### Finding a crystal with the wanted mean nearest-neighbour distance among crystals of space group Pm

Which of these 16 crystals of space group Pm reaches a mean nearest-neighbour distance of 1.87 Å, within 0.03 Å? We find out by running PET-OMat-S in UPET 0.3.1 on one candidate after another. For each candidate we already know the mean atomic mass, shown in the table below.

```json
[
  {"candidate": "MgScGaSnN4", "mean atomic mass (u)": 39.2},
  {"candidate": "La2LuAlO6", "mean atomic mass (u)": 57.6},
  {"candidate": "ScAlN2", "mean atomic mass (u)": 25.0},
  {"candidate": "MgZn2CdO4", "mean atomic mass (u)": 41.4},
  {"candidate": "Y3Sc3FeSbP", "mean atomic mass (u)": 67.8},
  {"candidate": "Si3Pb3N8", "mean atomic mass (u)": 58.4},
  {"candidate": "PtIr3Ge4", "mean atomic mass (u)": 132.8},
  {"candidate": "Ni4PtGe3", "mean atomic mass (u)": 81.0},
  {"candidate": "Ni2IrSi2Ge", "mean atomic mass (u)": 73.1},
  {"candidate": "ZrTi2WSi4", "mean atomic mass (u)": 60.4},
  {"candidate": "HfRuN", "mean atomic mass (u)": 97.9},
  {"candidate": "Ti3Al2Ni3", "mean atomic mass (u)": 46.7},
  {"candidate": "Pd3PtSi4", "mean atomic mass (u)": 78.3},
  {"candidate": "LaLuY2O6", "mean atomic mass (u)": 58.8},
  {"candidate": "YAlN2", "mean atomic mass (u)": 36.0},
  {"candidate": "KNaH2S2", "mean atomic mass (u)": 21.4}
]
```

Earlier results give a guide for crystals of space group Pm: when the mean atomic mass is higher, the mean nearest-neighbour distance is mostly larger as well.

1. We begin with ScAlN2, which gives 2.10 Å.
2. Since the result is above the target, we pick KNaH2S2, with a lower mean atomic mass of 21.4 u. Result: 1.86 Å.

This is the crystal we were looking for, found after two runs.